Co2NiPtSi4 (Pm): strain along [010] under uniaxial stress needed for a given uniaxial stress

The strain along [010] under uniaxial stress is sought at which the uniaxial stress of Co2NiPtSi4 (Pm) comes to 0.5 GPa, to within 0.1 GPa. Runs use SevenNet-l3i5 with SevenNet. Calculations are available only at -2.4, -1.2, +1.2 and +2.4 %.

The search begins at +2.4 % with a result of 1.0 GPa. The current result is too high, and more stretching needs more tensile stress. The search therefore moves to -1.2 %. This gives -0.6 GPa.

The last two results, joined by a straight line, point to about +1.3 %. At +1.2 %, the nearest setting, the result is 0.5 GPa. This satisfies the tolerance. No more settings are tried.

The table that follows lists each run described above, in order.

| strain (%) | uniaxial stress (GPa) |
|---|---|
| 2.4 | 1.0 |
| -1.2 | -0.6 |
| 1.2 | 0.5 |